# Search over biaxial strain in the (0001) plane for a target in-plane stress in Y2AlInN4 (P3m1)

For Y2AlInN4 (P3m1), we look for the biaxial strain in the (0001) plane that gives an in-plane stress of -1.5 GPa within 0.1 GPa, using CHGNet 0.3.0 calculations in the chgnet package. Runs are possible only at -1, -0.5, +0.5 and +1 %, and the search therefore stays within this set.

We start at -0.5 % and obtain -0.7 GPa.

The current value is too high. Since more stretching needs more tensile stress, the search moves to -1 %, which gives -1.5 GPa.

We accept -1 %, which gives -1.5 GPa and thus meets the target after two runs.